Which biaxial strain in the (001) plane gives TaNbRu2 (P4/mmm) the density we want

Using PBEsol in GPAW, we look for the biaxial strain in the (001) plane at which TaNbRu2 (P4/mmm) reaches a density of 12.746 g/cm³, allowing 0.020 g/cm³ either way. Runs can only be done at the following settings: -1.6, -0.8, 0, +0.8 and +1.6 %.

Our first run is at 0 %, with a result of 12.706 g/cm³. Running -1.6 % next gives 12.851 g/cm³. The choice of side comes from the fact that stretching a crystal usually lowers its density, and the value before it was too low. A straight line through the last two runs reaches the target at about -0.44 %. The nearest available setting is -0.8 %, which gives 12.785 g/cm³. No setting hits the target here. -0.8 % and 0 % sit next to each other and their results bracket 12.746 g/cm³, yet both miss the tolerance. The nearest one is -0.8 %, at 12.785 g/cm³, and interpolating linearly between them puts the target at roughly -0.41 %.

Below is the complete run log for this search, in the order the runs were made.

| strain (%) | density (g/cm³) |
|---|---|
| 0 | 12.706 |
| -1.6 | 12.851 |
| -0.8 | 12.785 |